We want the ionisation energy of MgCl2 (CdI2 type) to equal 8.456 eV, within 0.020 eV. The setting we vary is the number of layers. Each run is an LDA calculation in CP2K. Keep in mind that only a few settings are available. They are 1, 2, 3 and 4 layers.

Our starting point is 4 layers. There the calculation gives 8.370 eV.

A result that is too low at the outermost setting leaves only one direction open. The subsequent run therefore used 3 layers, for which the value was 8.459 eV.

That is what we wanted. The target of 8.456 eV is reached within the tolerance, and the search ends after two runs.